We want to find the biaxial strain in the (001) plane at which Ca3PbF8 (Cmmm) has a mean nearest-neighbour distance of 2.366 Å, allowing a tolerance of 0.003 Å. The calculations use PBEsol in SIESTA. The available settings for this search are -3, -1.5, 0, +1.5 and +3 %, so the answer has to be taken from these alone.

We begin at -1.5 %, which yields 2.347 Å. Because stretching a crystal usually moves its atoms apart, a result that is too low tells us which side of the range to try next. We therefore choose 0 % and obtain 2.368 Å. The search is therefore complete after two runs. An interpolation between the calculated points places the exact value of 2.366 Å near -0.14 %.